Screening crystals of space group I-4m2 that contain carbon for a prescribed formation energy

Which of the 13 crystals of space group I-4m2 that contain carbon has a formation energy of 0.4398 eV/atom? A result within 0.0500 eV/atom is accepted, and the formation energy is obtained for each candidate separately from PBE calculations in Quantum ESPRESSO 7.5. For each candidate, the volume per atom has been calculated previously. These values are collected in the table.

```
candidate   volume per atom (Å³)
Ge2Sn3C                     24.9
W4CS                        14.1
SiGe3Pb4C8                  14.9
Si4GeC5                     10.8
Si3GePb4C8                  14.3
CO2                          8.2
Si4SnC5                     11.5
TiSi4C5                     11.0
Si5Ge3C2                    16.6
TiMoC                       13.0
NbSi4C5                     11.3
Ge2Pb3C                     28.3
Si3Ge2C                     17.4
```

The selection is guided by earlier results for crystals of space group I-4m2 that contain carbon, in which a larger volume per atom mostly accompanies a higher formation energy.

1. A first calculation is made for Si3GePb4C8, giving 0.8037 eV/atom.
2. A value above the target calls for a crystal with a smaller volume per atom. The choice falls on Si4GeC5 (10.8 Å³), which yields -0.1339 eV/atom.
3. If the last two results are joined by a straight line, the target corresponds to a volume per atom of roughly 12.9 Å³. Among those not yet calculated, TiMoC (13.0 Å³) is nearest, and the result is -0.4416 eV/atom.
4. For TiMoC, the value departs from the target instead of approaching it, which shows that the volume per atom is not the only factor. The search goes on. As the result is too low, W4CS is taken next, its volume per atom of 14.1 Å³ being larger. The calculation gives 0.4857 eV/atom.

The search is concluded here, as this crystal gives the required value.